The question was which of 12 crystals of space group R3c had a minimum optical phonon frequency of 105.64 cm⁻¹, within 5.00 cm⁻¹. We calculated the minimum optical phonon frequency one candidate at a time, with PBEsol in VASP 6.6.1. The volume per atom of every candidate was already known from earlier calculations. Here they are.

\begin{tabular}{lr}
\hline
candidate & volume per atom (Å³) \\
\hline
Au3AsS3 & 20.596 \\
LiTaO3 & 10.526 \\
NaNbO3 & 11.921 \\
ScInO3 & 12.198 \\
YScO3 & 12.668 \\
ZrCdO3 & 12.904 \\
LiBiO3 & 11.637 \\
CaTiO3 & 11.239 \\
AlInSe3 & 22.672 \\
LiTaSe3 & 21.374 \\
ZnSnO3 & 11.316 \\
AlGaO3 & 9.114 \\
\hline
\end{tabular}

Among crystals of space group R3c, a larger volume per atom had mostly gone with a lower minimum optical phonon frequency in earlier results. We used this to choose.

The first candidate was NaNbO3. Its minimum optical phonon frequency came out as 82.42 cm⁻¹. The result was below the target. We chose AlGaO3, whose volume per atom was smaller at 9.114 Å³. It gave 189.15 cm⁻¹. The linear estimate gave a volume per atom of about 11.310 Å³. ZnSnO3, at 11.316 Å³, was the nearest candidate left. Its result was 110.04 cm⁻¹. This was the crystal we were looking for. The search stopped.